**Selection by longitudinal speed of sound among crystals that contain germanium**

The 9 crystals that contain germanium are searched for a longitudinal speed of sound of 4.620 km/s, within 0.200 km/s, by calculating one candidate at a time with PET-MAD-S 1.6 in UPET.

Each candidate's mean atomic mass is known beforehand and listed below.

```
candidate           mean atomic mass (u)
In4GeSb2Se (I-42m)                106.80
SiGe3Sn2 (Imm2)                    80.57
Ti2WMoSi4Ge4 (C2)                  64.87
Ge5SnN8 (R-3m)                     42.42
Ge2SnPb (Pm)                      117.79
Li2MoGeSe6 (R-3)                   65.63
Hf3Ge3N8 (R3)                      61.82
Si11Ge (P3m1)                      31.80
WMoSi2Ge2 (Amm2)                   80.20
```

In earlier results for crystals that contain germanium, the longitudinal speed of sound is mostly lower where the mean atomic mass is higher. Candidates are chosen accordingly.

Ge2SnPb comes first and gives 3.442 km/s.

This is too low, so a crystal with a lower mean atomic mass comes next: In4GeSb2Se, with 106.80 u. It gives 3.586 km/s.

Too low. Next is WMoSi2Ge2, whose mean atomic mass is lower at 80.20 u, giving 6.421 km/s.

Too high. Next is SiGe3Sn2, whose mean atomic mass is higher at 80.57 u, giving 4.419 km/s.

Search ended without a match after four runs. From the results and the search rule, the wanted crystal should have a mean atomic mass between 80.20 u and 80.57 u, but no untried candidate falls in that range. Closest result: SiGe3Sn2, at 4.419 km/s.